The task: find the strain along [010] under uniaxial stress at which MoPb2O5 (C2/m) has a transverse strain of 0.21 %, give or take 0.05 %. Calculations with PET-OMat-S, run in UPET, will answer it. In this tutorial, the only settings we can run are -2, -1, +1 and +2 %.

Starting at −2 %, the result is 0.56 %. So far the value is too high. Since a crystal that is stretched in one direction usually shrinks across it, the next setting should lie on the side this points to, so we try +1 %. It gives −0.24 %. A straight line through the last two runs reaches the target at about −0.7 %. The nearest available setting is −1 %, which gives 0.24 %. We are now within the tolerance, which ends the search after three runs.